The aim here is a minimum direct gap of 1.33 eV for Cd3TeS2 (Cmc2_1), to within 0.01 eV, by adjusting the strain along [100] under uniaxial stress. Each trial is a calculation with r2SCAN in GPAW. It helps to keep in mind that the calculations cover just 0, +1.2, +2.4 and +3.6 %, and nothing beyond these settings.

We begin at 0 %, which gives 1.42 eV. The first run already used a setting at one end of the available range, and its result came out too high. That leaves only settings on one side to try, so the next run uses +1.2 %. It gives 1.39 eV. Drawing a straight line through the two most recent results points to about +3.6 %. We take the closest setting, +3.6 %, and get 1.33 eV. The value now falls within the accepted range around the target, so the search is complete after three runs.